Problem: at which strain along [0001] under uniaxial stress does the mean nearest-neighbour distance of Ti9Nb (P-6m2) reach 2.8839 Å, within 0.0006 Å? I answer this with GFN1-xTB calculations in tblite 0.8.0. Only the following settings can be computed: -3, -1.5, 0, +1.5 and +3 %.

At 0 % I obtain 2.8679 Å. +3 % is the next setting I try, because the value is too low and stretching a crystal usually moves its atoms apart. It yields 2.8856 Å.

I choose +1.5 %, which lies between 0 % and +3 %, because the target lies between their results. This gives 2.8842 Å. I am now within the tolerance of the target and stop after three runs.

The table below lists every run I made, in the order I made them.

```
strain (%)  mean nearest-neighbour distance (Å)
0                                        2.8679
3                                        2.8856
1.5                                      2.8842
```